Searching point defects in crystals that contain niobium for a chosen defect formation energy

Which of 11 point defects in crystals that contain niobium gives a defect formation energy of 1.79 eV? We accept results within 0.30 eV. Calculations use LDA in VASP 6.6.1, one candidate at a time. Earlier calculations give the maximum shift of a host atom of each candidate. The table below lists them.

| candidate | crystal structure | defect | max. shift of a host atom (Å) |
|---|---|---|---|
| TaNb2N3 | P-6m2 | Nb-on-Ta antisite, cell of 24 atoms | 0.01 |
| Nb3Ga3N8 | P-6 | Nb vacancy, cell of 27 atoms | 1.16 |
| YNbO4 | P2_1 | O vacancy (next to 2 Nb, 4 O and 2 Y), cell of 23 atoms | 0.20 |
| Zr3NbO8 | Pmm2 | Zr vacancy (site 2 of 2), cell of 23 atoms | 1.17 |
| TiNb2Al9 | C2/m | Al vacancy (site 4 of 4), cell of 23 atoms | 0.08 |
| TaNbVC3 | P3m1 | C interstitial, cell of 25 atoms | 0.55 |
| NbPt2Si3 | Pmc2_1 | Si vacancy (next to 2 Nb, 4 Pt and 2 Si), cell of 23 atoms | 0.17 |
| K2TaNbO6 | P4/mmm | O vacancy (next to 2 Ta), cell of 29 atoms | 0.19 |
| NbSiC2 | P3m1 | Nb vacancy (site 1 of 2), cell of 31 atoms | 0.11 |
| Nb3CN2 | R32 | C vacancy, cell of 23 atoms | 0.02 |
| NbAlN2 | R-3m | Nb vacancy, cell of 27 atoms | 0.08 |

In earlier results for point defects in crystals that contain niobium, candidates whose maximum shift of a host atom is larger mostly have a defect formation energy that is higher. We rely on this when choosing.

The search begins with the Zr vacancy in Zr3NbO8, which gives 9.06 eV. This is too high. So we pick a crystal with a smaller maximum shift of a host atom: the Nb vacancy in NbSiC2, at 0.11 Å. It gives 4.24 eV. Too high. We move to a smaller maximum shift of a host atom and try the Nb-on-Ta antisite in TaNb2N3 (0.01 Å). The result is −0.03 eV. This is too low. So we pick a crystal with a larger maximum shift of a host atom: the Al vacancy in TiNb2Al9, at 0.08 Å. It gives 2.56 eV. The result is above the target. The next candidate should have a smaller maximum shift of a host atom. We take the C vacancy in Nb3CN2, whose maximum shift of a host atom is 0.02 Å, and get 1.87 eV. This crystal meets the target of 1.79 eV within the tolerance. We stop here, after five runs.